The task is to find, among 10 crystals that contain boron, one whose formation energy equals −0.2960 eV/atom within 0.0400 eV/atom. Calculations with PBEsol in VASP 6.6.1 are done one candidate at a time.

The mean nearest-neighbour distance of each candidate is known from earlier calculations. The values are listed below.

<table>
<tr><th>candidate</th><th>structure</th><th>mean nearest-neighbour distance (Å)</th></tr>
<tr><td>TiBN2Cl</td><td>I-4m2</td><td>1.7448</td></tr>
<tr><td>AlB2Sb3</td><td>P3m1</td><td>2.3578</td></tr>
<tr><td>AlIn2B2P5</td><td>R3m</td><td>2.1674</td></tr>
<tr><td>Al3B2As5</td><td>R3m</td><td>2.2413</td></tr>
<tr><td>Ba2CdB6O12</td><td>R-3</td><td>1.5347</td></tr>
<tr><td>In3BAs2P2</td><td>Pm</td><td>2.3186</td></tr>
<tr><td>In2BAsP2</td><td>I-4m2</td><td>2.3324</td></tr>
<tr><td>TiMo2B6</td><td>R-3m</td><td>1.9420</td></tr>
<tr><td>In3BN4</td><td>P3m1</td><td>1.9299</td></tr>
<tr><td>AlBP2</td><td>P1</td><td>2.0766</td></tr>
</table>

The choice is guided by a trend. For crystals that contain boron, those with a larger mean nearest-neighbour distance mostly show a higher formation energy. We begin with AlIn2B2P5. The result is 0.0215 eV/atom. The result lies above the target. We therefore turn to a crystal with a smaller mean nearest-neighbour distance: AlBP2, at 2.0766 Å. Its value is −0.2386 eV/atom. This is too high. The next candidate should have a smaller mean nearest-neighbour distance. We take TiMo2B6, with a mean nearest-neighbour distance of 1.9420 Å. It gives −0.6309 eV/atom. The search ends here without a match. The results so far, together with the rule that guided the search, place the wanted crystal at a mean nearest-neighbour distance between 1.9420 Å and 2.0766 Å. None of the untried candidates lies in that range. The closest result was that of AlBP2, at −0.2386 eV/atom.